The aim here is to find the pressure at which HfRhGe (P-62m) attains a mean nearest-neighbour distance of 2.598 Å, to within 0.002 Å. The answer comes from calculations with PET-OMat-S, run in UPET. Calculations are available only at the following settings: 0, 2, 4, 6 and 8 GPa.

Starting at 2 GPa gives a value of 2.617 Å. It is well established that pressure usually brings the atoms closer together. As the current result was too high, the setting 4 GPa was the sensible next choice, and it returned 2.608 Å. A straight line through the previous two results meets the target at approximately 6.2 GPa. Running at the nearest available setting, 6 GPa, gives 2.599 Å. With this result inside the tolerance, the search is complete after three runs.